## Screening silver-doped crystals for a chosen substitution energy

Question: which of the 10 silver-doped crystals has a substitution energy of 2.2 eV, within 0.1 eV? I calculate the substitution energy with r2SCAN in the unnamed code, one candidate at a time.

For each candidate the distance to the site's neighbours is already known from earlier calculations, as follows.

```
candidate,crystal structure,defect,mean distance to neighbours (Å)
Ti2Cu,I4/mmm,"Ag-doped, cell of 27 atoms",2.81
CdHg4Te5,I-4m2,"Ag-doped, cell of 30 atoms",2.77
CoNi3Si8,Cmmm,"Ag-doped, cell of 24 atoms",2.49
Mg6AlSn,P-6m2,"Ag-doped, cell of 24 atoms",3.07
HfPbO3,R3c,"Ag-doped, cell of 30 atoms",2.66
GaCd2CuS4,I-42m,"Ag-doped, cell of 40 atoms",2.55
Ti2PdPt9,P4/mmm,"Ag-doped, cell of 24 atoms",2.81
MgIn2S4,spinel,"Ag-doped, cell of 28 atoms",2.50
NiSi2,fluorite,"Ag-doped, cell of 24 atoms",2.47
VIr3,I4/mmm,"Ag-doped, cell of 32 atoms",2.76
```

In earlier results for silver-doped crystals, distances to the site's neighbours and substitution energies mostly move in opposite directions, a larger distance to the site's neighbours with a lower substitution energy. That guides which candidate I try.

Run 1 is Ag-doped HfPbO3, giving 3.3 eV.

The result is too high. Next is Ag-doped Ti2Cu, with a distance to the site's neighbours of 2.81 Å, which is larger. It gives 0.5 eV.

Drawing a straight line through the last two points, I expect the target near a distance to the site's neighbours of 2.72 Å. I take Ag-doped VIr3 (2.76 Å) and get 1.6 eV.

No match found. I made three runs in total. The data so far and the search rule suggest the crystal should have a distance to the site's neighbours from 2.66 Å to 2.76 Å, but every candidate left untried falls outside that range. The closest was Ag-doped VIr3 (1.6 eV).